Adjusting biaxial strain in the (001) plane to reach a target band gap for LiAg3O2 (Ibam)

At which biaxial strain in the (001) plane does the band gap of LiAg3O2 (Ibam) equal 0.733 eV, within 0.005 eV? PBE calculations in SIESTA 5.4.2 are used to answer this. Runs are available at -1, 0, +1 and +2 % and at no intermediate or further settings.

Starting at -1 %, the calculated value is 0.767 eV. With the first run at the edge of the range giving too high a value, the search could only move in one direction. +1 % was therefore used next and gave 0.701 eV. A linear estimate based on the last two runs gives 0.0 %. This is rounded to the nearest available setting, 0 %, which gives 0.734 eV. With 0.734 eV at 0 %, the target is met after three runs.